## Finding the biaxial strain in the (0001) plane that gives LiRuN (P6_3mc) the wanted volume per atom

The question was which biaxial strain in the (0001) plane brings the volume per atom of LiRuN (P6_3mc) to 12.463 Å³, give or take 0.010 Å³. I answered it with PBEsol runs in VASP 6.6.1. We can only run it at 0, +0.8, +1.6 and +2.4 %.

First I tried 0 %. The result was 12.361 Å³.
The value is too low. From physics, stretching a crystal usually gives it more volume. So the next run uses +0.8 %. The result is 12.466 Å³.
This lies within the tolerance of the target. The search took two runs.